At which biaxial strain in the (001) plane does the volume per atom of Co2Ni3Si10 (Immm) come to 12.860 Å³, within 0.030 Å³? I settle this with r2SCAN calculations in VASP. I can run the calculations only at the following settings: -1.2, 0, +1.2 and +2.4 %.

Run 1 is at 0 %. It gives 12.670 Å³. The last run left the value too low. Given that stretching a crystal usually gives it more volume, the next setting should be +1.2 %. With it I get 12.869 Å³. With this the target is met, and I close the search after two runs.